For Mg2Zn3CdO6 (P3m1), the biaxial strain in the (11-20) plane is adjusted until the calculated minimum direct gap lies within 0.020 eV of 1.152 eV. All runs use PBEsol in VASP. Runs can be performed at -2.4, -1.2, 0, +1.2 and +2.4 %, and at no other setting.

The first run, at 0 %, gives 1.293 eV.

The value is above the target. To find which way the setting must move, a second run is made at +1.2 %, which gives 1.164 eV. With this result the target of 1.152 eV is reached within the tolerance, and the search stops.